### CdCu2SiTe4 (I-42m): the pressure that gives a chosen minimum optical phonon frequency

At which pressure does the minimum optical phonon frequency of CdCu2SiTe4 (I-42m) reach 15.71 cm⁻¹, within 1.00 cm⁻¹? Calculations with PBEsol in GPAW answer this. Calculations can be done at 0, 2, 4 and 8 GPa and at no other setting.

The search begins at 0 GPa, with a result of 41.86 cm⁻¹. A value that is too high at the outermost setting leaves a single direction open. The search therefore continues with 2 GPa and obtains 37.29 cm⁻¹. The last step went the right way but not far enough, so the next run is at 8 GPa, further on. It gives 15.17 cm⁻¹. The result lies close enough to 15.71 cm⁻¹, so the search stops after three runs. By interpolation between the runs, exactly 15.71 cm⁻¹ corresponds to about 7.85 GPa.